To find the pressure for which the lattice parameter c of ZrTiSi2 (Pmmm) is 4.325 Å (within 0.010 Å), I ran a series of PET-OMat-S calculations in UPET. Only 0, 2, 4, 6 and 8 GPa can be used as settings.

At 0 GPa, the first calculation yields 4.533 Å. I found the value to be too high. As pressure usually shortens the lattice parameters, the next setting to try was 2 GPa, and it gave 4.472 Å. A straight line through the last two runs reaches the target at about 6.8 GPa. The nearest available setting is 6 GPa, which gives 4.366 Å. A linear estimate from the last two points gives about 7.5 GPa, so I chose the nearest available setting, 8 GPa. This yields 4.325 Å. That is close enough to the target of 4.325 Å, and no further runs were needed.